# Pressure as a handle on the mean nearest-neighbour distance of Li3Sb (Fm-3m)

The goal is to find the pressure at which the mean nearest-neighbour distance for Li3Sb (Fm-3m) comes to 2.7323 Å, within 0.0050 Å. I ran PET-OMAD-S calculations in UPET 0.3.1 at several settings. We can only run at 0, 1.5, 3 and 4.5 GPa, which means the closest match among those is the best we can report.

I started at 0 GPa and got 2.8080 Å. As the value is too high and pressure usually brings the atoms closer together, the search shifts to 1.5 GPa. That run gave 2.7688 Å. A straight-line fit to the last two runs points to about 2.9 GPa. The nearest setting is 3 GPa, with a result of 2.7355 Å. Good enough, as it's inside the tolerance, and the search ends there.